**Determination of the biaxial strain in the (001) plane that sets the in-plane stress of HgCdSe2 (Cm)**

This section determines the biaxial strain in the (001) plane for which HgCdSe2 (Cm) has an in-plane stress of -0.6 GPa, with a tolerance of 0.1 GPa. The calculations were done with the unnamed code at the r2SCAN level. Calculations are available only at the following settings: -1.5, -0.75, +0.75 and +1.5 %.

Run 1 at -0.75 % gives -0.4 GPa.

The last value is too high. Because more stretching needs more tensile stress, the search moves to -1.5 %. The result there is -0.9 GPa.

The search ends without a match. Between the adjacent settings -1.5 % and -0.75 % the result crosses the target of -0.6 GPa, yet both results lie outside the tolerance. Best result: -0.4 GPa, at -0.75 %. Estimated setting for -0.6 GPa by linear interpolation: about -1.05 %.